Target: a minimum direct gap of 2.8 eV, within 0.1 eV, for Ge3N4 (P6_3/m). Setting varied: biaxial strain in the (0001) plane. Method: HSE06@PBE in GPAW. The geometries used here were relaxed with PBEsol in an earlier step. Calculations are available only at 0, +1, +2 and +3 %.

A first calculation at +2 % returns 3.1 eV. The value lies above the target. With one point the direction is unknown, so a second run follows at +3 %, giving 2.8 eV. This matches the target within the tolerance. The search ends here, after two runs.